This section determines, by calculation with PBEsol in VASP 6.6.1, the biaxial strain in the (001) plane that gives TiRh2W (P4/mmm) a Fermi velocity of 3.78 ×10⁵ m/s to within 0.02 ×10⁵ m/s. At settings other than -0.8, 0, +0.8 and +1.6 %, no runs could be done.

Starting at 0 %, one obtains 3.92 ×10⁵ m/s. The value lies above the target. To establish the direction of change, a further run is made at −0.8 %, which yields 4.05 ×10⁵ m/s. A straight line fitted through the two latest points meets the target near +0.86 %. The closest setting available, +0.8 %, yields 3.78 ×10⁵ m/s. This result is close enough to the target of 3.78 ×10⁵ m/s, so the search stops here, after three runs in total.

The runs are summarized below in the order in which they were performed.

\begin{tabular}{lr}
\hline
strain (\%) & mean Fermi velocity (×10⁵ m/s) \\
\hline
0 & 3.92 \\
-0.8 & 4.05 \\
0.8 & 3.78 \\
\hline
\end{tabular}